The volume per atom of FeTe2 (Pnnm) should reach 17.005 Å³, within 0.400 Å³. The share of Te replaced by S needed for this is found by SevenNet-l3i5 calculations in SevenNet. Results can be obtained for 0, 25, 50, 75 and 100 %, but not for intermediate or other settings.

A first run at 0 % gives 21.327 Å³.
With the value of the first run too high at the extreme setting, the search can proceed in one direction only. It continues with 25 %, giving 19.602 Å³.
The step was too small. Going further, to 75 %, gives 15.493 Å³.
A linear estimate from the last two runs gives about 57 %. The closest setting available is 50 %, which yields 16.969 Å³.
This is within tolerance of the target, 17.005 Å³, and the search ends after four runs.

The runs, listed in the order in which they were made:

| share replaced (%) | volume per atom (Å³) |
|---|---|
| 0 | 21.327 |
| 25 | 19.602 |
| 75 | 15.493 |
| 50 | 16.969 |